Out of 13 films with (100) faces, we want the one with an electron affinity of 2.83 eV, within 0.10 eV. Candidates are calculated in turn with PBEsol, using CP2K. We used structures already relaxed with PBE and did not relax them again. The table shows the band gap of every candidate, taken from earlier calculations.

\begin{tabular}{lrrr}
\hline
candidate & crystal structure & film & band gap (eV) \\
\hline
AlGa4As5(100) & I-4 & 13.6 Å & 0.80 \\
SrBr2(100) & Pnma & 11.5 Å & 4.19 \\
LaCuSeO(100) & P4/nmm & 6.1 Å & 1.02 \\
ZrHfO4(100) & P2\_1 & 15.3 Å & 3.47 \\
Mg2ClF3(100) & – & 9 Å, Cl at the surface & 3.17 \\
Na3PSe4(100) & P-42\_1c & 11.1 Å & 1.41 \\
InBiO3(100) & Pnma & 6.1 Å & 1.73 \\
Al3Ga2As3P2(100) & Imm2 & 6.0 Å & 0.30 \\
Si4GeSn(100) & Imm2 & 8.1 Å, H-capped & 0.85 \\
Mg2HF3(100) & – & 9 Å, H at the surface & 4.23 \\
TeSe(100) & C2 & 22.0 Å & 0.59 \\
Al2O3(100) & C2/m & 5.8 Å & 4.06 \\
NaBiSeS(100) & Pmn2\_1 & 8.4 Å & 0.56 \\
\hline
\end{tabular}

In earlier results for films with (100) faces, the electron affinity was mostly smaller where the band gap was larger. This tells us which candidate to try next.

First up is Mg2ClF3(100), which gives 4.16 eV. That is too high, so the next pick has a larger band gap: Mg2HF3(100), at 4.23 eV. It gives 2.29 eV. Drawing a line through the last two points, the target sits near a band gap of 3.92 eV. Al2O3(100) comes closest with 4.06 eV and gives 2.94 eV. Since that is too high, we choose SrBr2(100), with a larger band gap of 4.19 eV, and obtain 2.89 eV. So this crystal is the one we were looking for.